### Adjusting pressure to reach a target volume per atom in AlNi (CsCl type)

Target for this search: a volume per atom of 10.9 Å³ for AlNi (CsCl type), within 0.1 Å³, set by choosing the pressure. The runs are done with r2SCAN in the unnamed code. The available settings are -2, -1, 0, 3, 7, 15, 30, 50 and 75 GPa, and runs at settings in between are not possible.

The search begins at 0 GPa, which gives 11.7 Å³.

At present the value is too high. Physics tells us that pressure lowers the volume per atom, so 15 GPa comes next. Its result is 10.9 Å³.

With this result inside the tolerance, no further runs are needed.